## Finding the pressure that gives Sb (bcc) a set Fermi velocity

At which pressure does Sb (bcc) reach a Fermi velocity of 14.57 ×10⁵ m/s, within 0.03 ×10⁵ m/s? LDA (VWN) calculations in FLEUR answer this. Structures: relaxed with r2SCAN before these calculations. Only the settings 0, 1, 2 and 4 GPa are available for runs.

At 1 GPa: 14.09 ×10⁵ m/s. Too low, and one run shows no direction, so a second run follows at 4 GPa: 14.58 ×10⁵ m/s. This lies within the tolerance. Done after two runs. By interpolation, exactly 14.57 ×10⁵ m/s corresponds to about 3.94 GPa.